The aim was to find the biaxial strain in the (010) plane at which the mean nearest-neighbour distance of Sc5In2N7 (C2/m) reached 2.2445 Å, within 0.0020 Å. This was done with SevenNet-0 calculations in SevenNet. Runs were possible at -1.6, -0.8, 0, +0.8 and +1.6 % and at no intermediate or further settings.

Starting at 0 %, the first result was 2.2547 Å.

The value so far was too high. Since stretching a crystal usually moves its atoms apart, the next run used -1.6 %, which gave 2.2311 Å.

Drawing a straight line through the last two results placed the target near -0.69 %. The closest setting available was -0.8 %, and it gave 2.2440 Å.

The search was therefore finished, having reached 2.2445 Å within the tolerance.